**In2SiGeO7 (Cm): density against biaxial strain in the (001) plane**

Calculations with r2SCAN in VASP 6.6.1 are used to find a suitable biaxial strain in the (001) plane for In2SiGeO7 (Cm). The target is a density of 5.20 g/cm³. The tolerance is 0.01 g/cm³. Only the settings -1.5, 0, +1.5 and +3 % are available for runs.

The first run is at 0 %. It gives 5.34 g/cm³.

The value so far is too high. Since stretching a crystal usually lowers its density, the next setting is taken from the side this points to. That setting is +3 %. It gives 5.20 g/cm³.

The target of 5.20 g/cm³ is reached within the tolerance. The search stops after two runs.